# Selection from crystals of space group P-3m1 that contain nitrogen by transverse speed of sound

Among 11 crystals of space group P-3m1 that contain nitrogen, one with a transverse speed of sound of 4.5 km/s, within 0.1 km/s, was sought. Each candidate was calculated in turn with PET-OMat-S in UPET. For each candidate the mean nearest-neighbour distance was known from earlier calculations, as listed in the following table.

<table>
<tr><th>candidate</th><th>mean nearest-neighbour distance (Å)</th></tr>
<tr><td>Zr2MoN3</td><td>2.24</td></tr>
<tr><td>TaW3N4</td><td>2.19</td></tr>
<tr><td>Zr2RuN3</td><td>2.22</td></tr>
<tr><td>ZrHfMoN3</td><td>2.22</td></tr>
<tr><td>ZrWN2</td><td>2.23</td></tr>
<tr><td>VWN2</td><td>2.11</td></tr>
<tr><td>CrWMo2N4</td><td>2.14</td></tr>
<tr><td>Zr2WN3</td><td>2.24</td></tr>
<tr><td>ZrMoN2</td><td>2.23</td></tr>
<tr><td>ZrCrN2</td><td>2.18</td></tr>
<tr><td>Hf4Al2CN</td><td>2.43</td></tr>
</table>

For crystals of space group P-3m1 that contain nitrogen, a larger mean nearest-neighbour distance had mostly gone with a lower transverse speed of sound in earlier results, and this was used to decide which candidate to try. The calculation for CrWMo2N4, taken first, gave 4.3 km/s. Too low, so the search moved to a smaller mean nearest-neighbour distance, choosing VWN2 at 2.11 Å. It gave 4.5 km/s. The crystal sought had been found, after two runs.